**The ionisation energy of films that contain oxygen: locating a target value**

Exercise: which of 12 films that contain oxygen has an ionisation energy of 7.373 eV, within 0.100 eV? The ionisation energy is calculated with PBE in the unnamed plane-wave code, one candidate at a time. Start with what is known. Earlier calculations give the following mean nearest-neighbour distances for the candidates.

\begin{tabular}{lrrr}
\hline
candidate & crystal structure & film & mean nearest-neighbour distance (Å) \\
\hline
ZrO2(100) & P4\_2/nmc & 9.1 Å & 2.0648 \\
SiGeO4(001) & P2\_1 & 14.3 Å & 1.6536 \\
MgZn2O3(010) & Imm2 & 19.6 Å & 1.9668 \\
SiO2(10-10) & P3\_121 & 15.9 Å & 1.6007 \\
BaSr2CaO4(11-20) & – & 8 Å, Ca at the surface & 2.3557 \\
ScInCdO4(11-20) & R3m & 8.7 Å & 2.0964 \\
HfSiO4(110) & I4\_1/amd & 9.4 Å & 1.7270 \\
In2MoO6(001) & P4\_2/mnm & 9.6 Å & 1.9692 \\
Mg3Zn4Cd2O9(010) & – & 15 Å, Cd at the surface & 1.9974 \\
ScInO3(11-20) & R3c & 5.5 Å & 2.0429 \\
PbSbClO2(100) & Cmcm & 11.4 Å & 2.3108 \\
CO2(001) & P4\_12\_12 & 4.2 Å & 1.2966 \\
\hline
\end{tabular}

What do earlier results tell us? For films that contain oxygen, the ionisation energy is mostly lower when the mean nearest-neighbour distance is larger. We pick candidates with this in mind.

Start with BaSr2CaO4(11-20). Its ionisation energy is 3.398 eV. The result lies below the target. So we turn to SiO2(10-10), which has a smaller mean nearest-neighbour distance of 1.6007 Å. Its value is 7.431 eV. This crystal meets the target of 7.373 eV. We stop after two runs.